At which share of Ta replaced by Nb does the density of LiTaO3 (R3c) reach 6.423 g/cm³, to within 0.100 g/cm³? Calculations with MACE-MPA-0+D3(BJ) in MACE answer this. No setting other than 0, 25, 50, 75 and 100 % can be run.

Starting at 0 %, the value comes out at 7.410 g/cm³. Since the first run sat at the edge of the available settings and its value was too high, the remaining settings all lie on one side. Of these, 50 % is tried next and gives 5.982 g/cm³. The last two runs, joined by a straight line, point to about 35 %. The run is made at 25 %, the nearest setting, and gives 6.697 g/cm³. Closest result: 25 %, at 6.697 g/cm³. It is still outside the tolerance. The target of 6.423 g/cm³ falls between the results for the neighbouring settings 25 % and 50 %, and a straight line between them reaches it at about 35 %. No setting fits.